## Selecting among crystals of three elements by their minimum direct gap

Our target is a minimum direct gap of 3.459 eV, within 0.100 eV, among 10 crystals of three elements. Candidates are calculated one at a time with r2SCAN in the unnamed plane-wave code. The mean nearest-neighbour distance of each candidate is known from earlier calculations and is listed below.

\begin{tabular}{lr}
\hline
candidate & mean nearest-neighbour distance (Å) \\
\hline
ZrSO (P2\_13) & 2.25 \\
ZrTi3O8 (C222) & 1.94 \\
LiBiO3 (P2\_1/c) & 2.01 \\
TlAgSe (Pnma) & 2.86 \\
VBiSe4 (Cmcm) & 2.34 \\
NaBiO2 (R-3m) & 2.44 \\
AlGa2Sb3 (I-4m2) & 2.66 \\
Cs2Pb2O3 (R-3m) & 2.47 \\
NaSnP (P6\_3mc) & 2.72 \\
BPO4 (I-4) & 1.47 \\
\hline
\end{tabular}

We are guided by earlier results for crystals of three elements, in which a larger mean nearest-neighbour distance mostly came with a smaller minimum direct gap.

The first candidate is NaBiO2, with a minimum direct gap of 1.942 eV. This is too low, so we turn to a crystal with a smaller mean nearest-neighbour distance: ZrSO, whose mean nearest-neighbour distance is 2.25 Å. It gives 3.496 eV. The result falls within the tolerance, so this is the crystal the search was after.